I wanted to find, among 11 crystals that contain lead, one with a maximum zone-centre phonon frequency without LO shift of 594 cm⁻¹ give or take 20 cm⁻¹. Each candidate was calculated in turn with SevenNet-0 in SevenNet. For each candidate, the volume per atom is known from earlier calculations and is shown below.

\begin{tabular}{lr}
\hline
candidate & volume per atom (Å³) \\
\hline
MgPbB4C4 (P2/m) & 11.60 \\
TiTaPb2O6 (Fm-3m) & 13.18 \\
Pb6SeS5 (P2/m) & 27.61 \\
HfNbPb2O6 (Fm-3m) & 14.13 \\
SrPbO3 (I4/mcm) & 15.39 \\
CaPt3PbO8 (R3m) & 14.21 \\
K2CuPbI6 (Fm-3m) & 42.77 \\
ZrSnPb2O6 (I4mm) & 14.63 \\
BaHf2PbO6 (Pmm2) & 14.73 \\
BaGe2PbO6 (P4/mmm) & 12.25 \\
LiPbBO4 (I-4) & 12.26 \\
\hline
\end{tabular}

Among crystals that contain lead, a larger volume per atom has mostly gone with a lower maximum zone-centre phonon frequency without LO shift in earlier results. I relied on that when picking candidates.

1. For Pb6SeS5, my first candidate, the maximum zone-centre phonon frequency without LO shift is 224 cm⁻¹.
2. That is too low. The next candidate has a smaller volume per atom. It is BaHf2PbO6, at 14.73 Å³, and it gives 700 cm⁻¹.
3. A straight line through the last two results puts the target at a volume per atom of about 17.60 Å³. Of the candidates left, SrPbO3 comes nearest with 15.39 Å³, and it gives 591 cm⁻¹.

This crystal is the one I was searching for.